LDA calculations in GPAW with local orbitals, one candidate at a time, are used to find which of 10 crystals of space group P-6m2 has a band gap of 0.95 eV to within 0.04 eV. All geometries come from a prior relaxation with r2SCAN+rVV10. The mean atomic mass is already known for every candidate:

\begin{tabular}{lr}
\hline
candidate & mean atomic mass (u) \\
\hline
ScPbPI2 & 107.4 \\
SiC & 20.0 \\
Ga2SeS & 62.6 \\
BePbS2 & 70.1 \\
CdPbS2 & 95.9 \\
HgPbS2 & 118.0 \\
ReWTe4 & 146.7 \\
MgPbS2 & 73.9 \\
TaW3Se8 & 113.7 \\
YPbPI2 & 116.2 \\
\hline
\end{tabular}

Among crystals of space group P-6m2, a higher mean atomic mass has mostly gone with a smaller band gap in earlier results. The search uses this to pick candidates.

First candidate: HgPbS2, band gap 0.00 eV. Too low, so a crystal with a lower mean atomic mass is next: Ga2SeS (mean atomic mass 62.6 u). It gives 0.96 eV. This crystal meets the target within the tolerance. The search stops here.